At which pressure does the density of Cd2GeSnO6 (R3) come to 8.12 g/cm³, within 0.03 g/cm³? Calculations with PET-OMAD-S, run in UPET, are used to settle this. Calculations are limited to a fixed set of settings, namely 0, 4, 8, 12 and 16 GPa.

The search begins at 0 GPa, where the calculation gives 7.48 g/cm³. The latest result is too low. The next setting is taken from the side indicated by the fact that pressure raises the density, so the search proceeds to 8 GPa, where the value is 7.83 g/cm³. The linear estimate from the last two runs is about 14.6 GPa. Taking the nearest available setting, 16 GPa, the calculation gives 8.10 g/cm³. This result lies within the tolerance around the target of 8.12 g/cm³, so the search stops here after three runs.